Selecting among crystals that contain tin by band gap

Which of 8 crystals that contain tin has a band gap of 0.8 eV, within 0.1 eV? The band gap is calculated for one candidate at a time with PBE+D3(BJ) in GPAW.

The mean nearest-neighbour distance of each candidate has been calculated before. The table that follows reports these results.

```
candidate          mean nearest-neighbour distance (Å)
PtSn2SeS5 (P3m1)                                 2.535
GeSnS4 (P2/m)                                    2.462
ZrSnSe2S2 (P2/m)                                 2.619
SnS2 (P4_2/nmc)                                  2.427
TiSn2Se6 (R-3)                                   2.616
ZrSnTe2Se2 (P2/m)                                2.787
MoSnTeO8 (P3m1)                                  1.802
SnSe2 (Ibam)                                     2.573
```

Among crystals that contain tin, a larger mean nearest-neighbour distance has in earlier results mostly gone together with a smaller band gap. The search draws on this tendency. We begin with TiSn2Se6, which gives 0.0 eV. The next candidate, SnS2, has a smaller mean nearest-neighbour distance of 2.427 Å, since the last result was too low. It gives 0.9 eV. This value is close enough to the target of 0.8 eV. The search among the crystals ends here.